Which of 11 films that contain hafnium reaches an electron affinity of 2.68 eV, within 0.10 eV? We answer this with LDA in GPAW 26.7.0, calculating one candidate at a time. We take the crystal structures from relaxations carried out with PBEsol.

From earlier calculations, the band gap of every candidate is known:

| candidate | crystal structure | film | band gap (eV) |
|---|---|---|---|
| Zr2Hf3O10(100) | – | 9 Å, Zr at the surface | 2.869 |
| HfSnS4(110) | – | 8 Å, S at the surface | 0.819 |
| HfTiO4(100) | C2/m | 15.1 Å | 2.030 |
| Hf3Sn2O10(100) | – | 9 Å, Sn at the surface | 0.396 |
| HfSnS3(010) | Pnma | 5.5 Å | 1.516 |
| Hf3Sn3S10O2(110) | – | 8 Å, O at the surface | 0.694 |
| HfO2(100) | P4_2/nmc | 3.6 Å | 3.779 |
| ZrHfSeO3(010) | – | 10 Å, Se at the surface | 1.819 |
| Hf3Ti2O10(100) | – | 9 Å, Ti at the surface | 1.432 |
| Hf3Sn3Se2S10(110) | – | 8 Å, Se at the surface | 0.663 |
| Hf2SeO3(001) | – | 10 Å, Se at the surface | 2.015 |

The search draws on a trend from earlier results: films that contain hafnium with a larger band gap mostly have a smaller electron affinity.

The search begins with Hf3Ti2O10(100), which gives 4.85 eV. To bring the value down, the next candidate is HfO2(100), with a larger band gap of 3.779 eV. It gives 2.65 eV. With this result inside the tolerance, the search is complete.